The pressure at which AlCoAg2 (P3m1) reaches the wanted density

The density of AlCoAg2 (P3m1) should come to 8.13 g/cm³, within 0.04 g/cm³. I searched for the pressure that does this, using MACE-MPA-0 in MACE 0.3.16. We can only run it at 0, 5, 10 and 15 GPa.

First I tried 15 GPa. The result was 9.03 g/cm³. We are too high at this point. It is known that pressure raises the density. That points to 5 GPa, which gives 8.51 g/cm³. A linear estimate from the last two runs puts the target near −2.3 GPa. I used 0 GPa, the closest setting available. The result was 8.14 g/cm³. This lies within the tolerance of the target. The search took three runs.